Using UPET 0.3.1 with PET-OMAD-S, I determine at which biaxial strain in the (001) plane the density of TiNbAl2Ru4 (P4/mmm) is 8.77 g/cm³, to within 0.02 g/cm³. I can run the calculations only at the following settings: -2, -1, 0, +1 and +2 %.

Run 1 is at 0 %. It gives 8.89 g/cm³.

The last run left the value too high. Given that stretching a crystal usually lowers its density, the next setting should be +1 %. With it I get 8.77 g/cm³. That meets the target of 8.77 g/cm³ within the tolerance, and the search ends after two runs.